You want to know what share of Ge replaced by Si brings the mean nearest-neighbour distance of Ni2PdPtGe4 (Pm) to 2.3879 Å, give or take 0.0030 Å. I find out with PBEsol in the unnamed code. I can run the calculations at 0, 25, 50, 75 and 100 % and at no other settings.

Starting at 25 %, I get a value of 2.3702 Å. That is too low, and one run does not tell me which way to go, so I make a second run at 0 %. It gives 2.3869 Å. That result is close enough to 2.3879 Å, and the search ends after two runs.